The aim is to find, among 13 films with (11-20) faces, one with a surface energy of 2.899 J/m² within 0.050 J/m². Candidates are calculated one by one using LDA in VASP.

Values of mean nearest-neighbour distance from earlier calculations are available for all candidates:

| candidate | crystal structure | film | mean nearest-neighbour distance (Å) |
|---|---|---|---|
| MgZn2O3(11-20) | P3m1 | 4.8 Å | 1.8688 |
| Ga3As2N(11-20) | P3m1 | 5.6 Å | 2.1586 |
| Zn4SeS3(11-20) | P3m1 | 7.6 Å | 2.2602 |
| CrCuSe2(11-20) | R3m | 7.3 Å | 2.3391 |
| BiSb(11-20) | R3m | 4.4 Å | 2.9446 |
| HgZnTe2(11-20) | R3m | 6.6 Å | 2.6177 |
| Sc2InN3(11-20) | P3m1 | 3.4 Å | 1.9863 |
| SbAs(11-20) | R3m | 8.1 Å | 2.6731 |
| Pb2SeS(11-20) | R3m | 8.4 Å | 2.7427 |
| GaInAsN(11-20) | R3m | 5.4 Å | 2.1291 |
| ZnCu(11-20) | R-3m | 7.8 Å | 2.4580 |
| MnTe(11-20) | NiAs type | 4.0 Å | 2.5509 |
| BN(11-20) | wurtzite | 6.4 Å | 1.4812 |

For films with (11-20) faces, earlier calculations indicate that a lower surface energy mostly accompanies a larger mean nearest-neighbour distance. The candidates are ranked accordingly. First, BiSb(11-20) is calculated, giving 0.384 J/m². Since the value is too low, BN(11-20) is tried next because of its smaller mean nearest-neighbour distance of 1.4812 Å. Its result is 2.867 J/m². As this falls within the tolerance, the search ends with this crystal after two runs.